At which biaxial strain in the (001) plane does the density of HfTiSi4 (F222) come to 6.347 g/cm³, within 0.030 g/cm³? I answered this with r2SCAN calculations in VASP. Runs can be done at -2.4, -1.2, 0, +1.2 and +2.4 % and at no other setting.

My first run was at 0 %. It gave 6.232 g/cm³. The current value is too low. Stretching a crystal usually lowers its density, so I chose −2.4 % as the next setting. It gave 6.502 g/cm³. The last two runs put the target at about −1.0 % on a straight line. At −1.2 %, the nearest available setting, I got 6.362 g/cm³. Since this lies within the tolerance, no further runs were needed. The search took three runs in total.